Which of 11 crystals of space group P1 has an effective electron mass of 0.62 mₑ, to within 0.03 mₑ? We calculate the effective electron mass with r2SCAN+D3(BJ) in VASP, one candidate at a time. The band gap of each candidate is known from earlier calculations and is listed below.

```
candidate       band gap (eV)
TeH2O3                   3.91
SiSbTe2S                 0.87
H2SeO3                   4.83
In4SeS3                  1.53
In4Se3S                  1.41
Ge3SnSe4S4               1.82
Bi3Sb3Te3Se4S2           0.82
ZrSn3Se3S5               0.75
P8Se11S                  2.01
AlIn2Se3                 1.40
Si2Sb2TeS5               1.09
```

For crystals of space group P1, earlier results suggest that band gap and effective electron mass mostly rise together. A candidate with a larger band gap is therefore likely to have a larger effective electron mass, and we choose accordingly. We begin with ZrSn3Se3S5, for which the calculation gives 0.49 mₑ. The result is below the target. We therefore try Si2Sb2TeS5, with a larger band gap of 1.09 eV, and obtain 0.61 mₑ. The search is finished, since this crystal comes close enough to 0.62 mₑ. It took two runs.